We search among 9 crystals of two elements for one with a minimum direct gap of 1.538 eV within 0.100 eV, computing one candidate after the other with RPBE in VASP 6.6.1.

For each candidate, the mean atomic mass is already known:

| candidate | mean atomic mass (u) |
|---|---|
| GaN (zinc blende) | 41.87 |
| SiC (wurtzite) | 20.05 |
| MgO2 (Pa-3) | 18.77 |
| TiC (zinc blende) | 29.94 |
| MgO2 (R-3m) | 18.77 |
| GeC (R-3m) | 42.32 |
| Al2O3 (R3m) | 20.39 |
| AlSb (zinc blende) | 74.37 |
| SnO2 (rutile) | 50.24 |

Earlier results for crystals of two elements show that those with a higher mean atomic mass mostly have a smaller minimum direct gap. We use this to guide the choice. Al2O3 comes first. Its minimum direct gap is 3.960 eV. The value lies above the target, so the next candidate has a higher mean atomic mass: SnO2 at 50.24 u, giving 0.515 eV. Fitting a straight line to the last two results places the target at a mean atomic mass of about 41.38 u. GaN, at 41.87 u, is the closest of those left, and its result is 1.454 eV. The result satisfies the target 1.538 eV, so the search ends here. It takes three runs.